This report tracks a search: we vary the pressure for AlCl3 (C2/m) until its effective electron mass reaches 0.821 mₑ within 0.010 mₑ, calculating with r2SCAN in VASP. These calculations start from structures that we relax beforehand with PBE+D3(BJ). At present the workflow accepts just the settings 0, 1, 2 and 4 GPa.

Our first run uses 0 GPa and returns 1.002 mₑ.
At the outermost setting the first run gives a value that is too high. The remaining candidates all lie on one side, and the next run, with 2 GPa, gives 0.821 mₑ.
That meets the tolerance, and the search for 0.821 mₑ ends here.